At which strain along [001] under uniaxial stress the volume per atom of Al3InSbP3 (Pmm2) comes to 23.64 Å³, within 0.01 Å³, is settled here by calculations with rSCAN in VASP. Only the settings -1, 0, +1 and +2 % were available for the runs.

First, +1 % is tried, giving 23.81 Å³. It is known that stretching a crystal usually gives it more volume. With the present value too high, the next run therefore uses -1 %, which yields 23.64 Å³. Since this result is close enough to the target of 23.64 Å³, the search ends.